Aim of these runs: find the biaxial strain in the (0001) plane at which the mean nearest-neighbour distance of MoP (NiAs type) comes to 2.430 Å within 0.001 Å. Method: PBEsol, program: VASP. The settings available to me are -2, -1, 0, +1 and +2 %, and no others.

At 0 % the first run gives 2.442 Å. The last result is too high, and stretching a crystal usually moves its atoms apart. I therefore chose -1 % as the next setting. Result: 2.436 Å.

From a straight line through the last two runs the target should lie at about -2.0 %. At -2 %, the closest I can use, I get 2.430 Å. That is inside the tolerance, and I need no further runs.